# Finding the biaxial strain in the (001) plane that gives Ti4Nb4C5 (Cm) a chosen volume per atom

The goal is the biaxial strain in the (001) plane at which Ti4Nb4C5 (Cm) has a volume per atom of 13.048 Å³, to within 0.030 Å³. Each run uses PBE in CP2K 2026.2. Only 0, +1.2, +2.4 and +3.6 % are open to calculation.

A first calculation at 0 % gives 12.851 Å³. Current value: too low. Because stretching a crystal usually gives it more volume, we move to +1.2 %. Result: 13.037 Å³. This meets the target, 13.048 Å³, within the tolerance. The search took two runs.